### Which biaxial strain in the (0001) plane brings the strain normal to the plane of Rb3As (P6_3/mmc) to a set value?

Which biaxial strain in the (0001) plane gives Rb3As (P6_3/mmc) a strain normal to the plane of 1.050 %, to within 0.090 %? Runs with MACE-MPA-0 in MACE settle the question. For this task, you pick your runs from -2, -1, +1 and +2 % and from nothing else.

At -1 %, the first calculation yields 0.460 %. So far the result is too low. We know that a crystal that is stretched in a plane usually gets thinner across it. This tells us which side to search, and the next run uses -2 %, which gives 1.006 %. The value is within the tolerance, and the search ends after two runs.